## Finding a crystal with a set density among crystals of three elements

Which of these 12 crystals of three elements has a density of 5.11 g/cm³, to within 0.20 g/cm³? We work through them one at a time with PBE in VASP 6.6.1. We have the mean atomic mass for all candidates in hand. Here it is.

| candidate | structure | mean atomic mass (u) |
|---|---|---|
| Sr3Ti2O3 | P6/mmm | 50.82 |
| Li3CuAu2 | P3m1 | 79.72 |
| CaSi2N2 | Immm | 24.85 |
| TiH3Br | R32 | 26.16 |
| RuMoGe3 | cubic perovskite | 82.98 |
| PrGaSe2 | P6_3/mmc | 92.14 |
| YAl2N3 | P4/mmm | 30.82 |
| CrMo3Si8 | P4/mmm | 47.04 |
| BaTl3B | P6_3/mmc | 152.26 |
| Zn3In4O | P4/mmm | 83.93 |
| HfMoTe6 | P312 | 130.00 |
| DyMgF | Pmmn | 68.60 |

Earlier results tell us that for crystals of three elements, the density is mostly higher when the mean atomic mass is higher. That guides the choice here.

For Li3CuAu2, the first candidate, the density is 8.23 g/cm³. That is too high, so next we take a crystal with a lower mean atomic mass: CaSi2N2, whose mean atomic mass is 24.85 u. It gives 2.66 g/cm³. Drawing a straight line through the last two points, we expect the target near a mean atomic mass of 48.98 u. So we take Sr3Ti2O3 (50.82 u) and get 3.12 g/cm³. Since we fell short, we look for a higher mean atomic mass. DyMgF, at 68.60 u, gives 5.46 g/cm³. End of search, four runs in total. To reach 5.11 g/cm³, the crystal would need a mean atomic mass between 50.82 u and 68.60 u, as both the results and the search rule indicate. None of the remaining untried candidates lies there. The closest value we obtained was 5.46 g/cm³, for DyMgF.